This study addressed the share of Sr replaced by Ba required for a volume per atom of 13.39 Å³ in SrNbO3 (cubic perovskite), within 0.03 Å³. The volume per atom was calculated with PBEsol using Quantum ESPRESSO 7.5. Only the settings 0, 33.3, 66.7 and 100 % were available for the calculations.

The starting point was 33.3 %, with a result of 13.18 Å³. The result fell short of the target. Since one run could not indicate the direction, a further run followed at 100 %, which gave 13.57 Å³. Drawing a straight line through the last two points gave an estimate of about 69 %. The nearest available setting was 66.7 %, which gave 13.37 Å³. With this value within the tolerance, the search ended.